Goal: find the strain along [1-100] under uniaxial stress at which the transverse strain of TiO2 (P3_221) reaches 0.3 %, within 0.1 %. Calculations with PBEsol in VASP are used to answer this. Of all possible settings, only -1.6, -0.8, +0.8 and +1.6 % can be used in a run.

At -1.6 %, the first calculation returns 0.6 %.

Because a crystal that is stretched in one direction usually shrinks across it, a value that is too high means stepping toward +0.8 %. Result: -0.3 %.

From the last two runs, a linear estimate gives roughly -0.80 %. The closest setting that can be run is -0.8 %, and it yields 0.3 %.

Close enough to 0.3 %. Done after three runs.